Among 10 crystals of four elements, we search for one whose formation energy is -1.2077 eV/atom within 0.1000 eV/atom. The candidates are calculated one by one with PBEsol, using Quantum ESPRESSO. We start from results that are already available. Earlier calculations give the following values of volume per atom for the candidates.

```
candidate    structure  volume per atom (Å³)
TiSeSN2          I-4m2                  14.1
BaCaHf2O6        I-42m                  13.6
BeCdPb2As4       I-42m                  26.0
Y2AlGaN4           I-4                  12.8
Hf3Ti3Al2Ni       Amm2                  17.5
Mg2Cd3Hg3O8         Pm                  15.3
Ga2InSbAs2        Imm2                  26.2
Sr2NbFeO6       P4/mmm                  12.2
Hf2Nb2VN5       I4/mmm                  10.5
HfTiNbN3          P3m1                  10.4
```

Among crystals of four elements, a larger volume per atom mostly goes with a higher formation energy, according to earlier results. This guided which candidate to try next. For Sr2NbFeO6, the first candidate, the calculated formation energy is -2.6191 eV/atom. Since the value is too low, the next choice is Hf3Ti3Al2Ni, with a larger volume per atom of 17.5 Å³. Its result is -0.2921 eV/atom. The next candidate is chosen with a straight line through the last two results, which meets the target at a volume per atom of about 15.4 Å³. This is closest to Mg2Cd3Hg3O8 (15.3 Å³), which gives -1.0994 eV/atom. A straight-line estimate through the latest two results gives a volume per atom of about 15.0 Å³. Of the candidates not yet calculated, TiSeSN2 lies nearest, at 14.1 Å³, and yields -0.0751 eV/atom. The result for TiSeSN2 moved away from the target, against the rule of thumb, so the volume per atom is not all that counts. We continue the search. Since the value is too high, the next choice is Y2AlGaN4, with a smaller volume per atom of 12.8 Å³. Its result is -1.2235 eV/atom. Since this crystal meets the target, we stop here.